# Search over strain along [1-100] under uniaxial stress for a set uniaxial stress of FeCoSi4 (R-3m)

Target: a uniaxial stress of 1.462 GPa for FeCoSi4 (R-3m), within 0.300 GPa. To get there, the strain along [1-100] under uniaxial stress is changed and each run is calculated in GPAW 26.7.0 with PBEsol. Runs can be done only at -2.4, -1.2, +1.2 and +2.4 %.

The first setting tried is -2.4 %, which gives -3.107 GPa.
More stretching needs more tensile stress. With the value too low, that points to +1.2 % as the next setting. Result: 1.651 GPa.
Target reached, and the search ends after two runs.